Among 12 sheets that contain niobium, a crystal with a work function of 5.95 eV is sought, within a tolerance of 0.04 eV. Each candidate is calculated in turn, with PBE in VASP. For each candidate, the mean nearest-neighbour distance is available from earlier work and is summarised here.

```
candidate  mean nearest-neighbour distance (Å)
HfNbSe4                                 2.6365
NbGaS4                                  2.4729
TaNbSe2S2                               2.5143
ZrNbWS6                                 2.4678
NbWTe4                                  2.7570
TiNbS4                                  2.4643
TiNbWS6                                 2.4394
NbMoS4                                  2.4373
LuNbSe4                                 2.6366
Nb2PtSnS8                               2.4646
NbSbS4                                  2.5045
NbSn3S8                                 2.5404
```

Among sheets that contain niobium, a larger mean nearest-neighbour distance has in earlier results mostly gone with a smaller work function, and the selection is made accordingly.

Starting with LuNbSe4, the result was 5.68 eV.

Too low. Following the rule of thumb, NbSn3S8 was chosen next for its smaller mean nearest-neighbour distance of 2.5404 Å, and it gave 5.89 eV.

The straight line through the two latest results met the target at a mean nearest-neighbour distance of about 2.5129 Å, and TaNbSe2S2, at 2.5143 Å, was the nearest candidate left. It gave 5.72 eV.

The result for TaNbSe2S2 moved away from the target, contrary to the rule of thumb. The mean nearest-neighbour distance is evidently not the sole factor. The search continues. As the value is too low, the search moved to a smaller mean nearest-neighbour distance, choosing Nb2PtSnS8 (2.4646 Å). The calculation gave 5.52 eV.

For Nb2PtSnS8, the result moved in the wrong direction. This shows that the mean nearest-neighbour distance is not all that matters. The search continues with the remaining candidates. As the value is too low, the search moved to a smaller mean nearest-neighbour distance, choosing NbMoS4 (2.4373 Å). The calculation gave 6.01 eV.

A linear estimate from the last two results placed the target at a mean nearest-neighbour distance of about 2.4406 Å. The nearest candidate left was TiNbWS6 (2.4394 Å), which gave 5.95 eV.

The result matches the target of 5.95 eV, so this is the crystal that was looked for. The search took six runs.